Searching among crystals that contain nickel for a target maximum zone-centre phonon frequency without LO shift

In this section I try to find which of 11 crystals that contain nickel has a maximum zone-centre phonon frequency without LO shift of 278.5 cm⁻¹ to within 9.0 cm⁻¹, calculating the maximum zone-centre phonon frequency without LO shift of one candidate after another with PET-OMat-S in UPET.

The table below gives the mean nearest-neighbour distance for each candidate, taken from earlier calculations.

\begin{tabular}{lrr}
\hline
candidate & structure & mean nearest-neighbour distance (Å) \\
\hline
InNi3AuBi & P3m1 & 2.663 \\
Co2Ni & I4/mcm & 2.270 \\
NiCu2Ru3Mo2 & C222 & 2.614 \\
Fe4Ni & I4/m & 2.463 \\
Ni2PdPt2 & Imm2 & 2.561 \\
In3NiAg & P3m1 & 2.736 \\
TaNiIr2Si4 & Pm & 2.371 \\
CoNiPdPt & P4mm & 2.636 \\
Fe2Co2Ni & C2/m & 2.468 \\
MnNiRhSi & F-43m & 2.535 \\
FeCo3Ni3Pt & P4mm & 2.502 \\
\hline
\end{tabular}

Previous results for crystals that contain nickel reveal a tendency for a larger mean nearest-neighbour distance to accompany a lower maximum zone-centre phonon frequency without LO shift, and the candidates were chosen with this in mind.

The first candidate is Co2Ni, whose maximum zone-centre phonon frequency without LO shift comes out as 407.1 cm⁻¹. Because the last result is too high, Fe2Co2Ni was taken next, as its mean nearest-neighbour distance of 2.468 Å is larger, and the calculation gives 281.0 cm⁻¹. That is within the tolerance, which identifies this crystal as the one being searched for.